At which biaxial strain in the (010) plane does the mean nearest-neighbour distance of BC2N (P222_1) reach 1.540 Å, within 0.001 Å? We answered this with calculations using PBEsol in VASP. Calculations are available only at -2.4, -1.6, -0.8 and 0 %, so the answer is limited to these settings.

We started at 0 %, which gives 1.547 Å. It is known that stretching a crystal usually moves its atoms apart. As the value so far is too high, the search turned to -1.6 %, where the result was 1.533 Å.

The last two runs, joined by a straight line, suggest roughly -0.80 %, and the nearest setting we could use, -0.8 %, yields 1.540 Å. This is within the tolerance, which ends the search after three runs.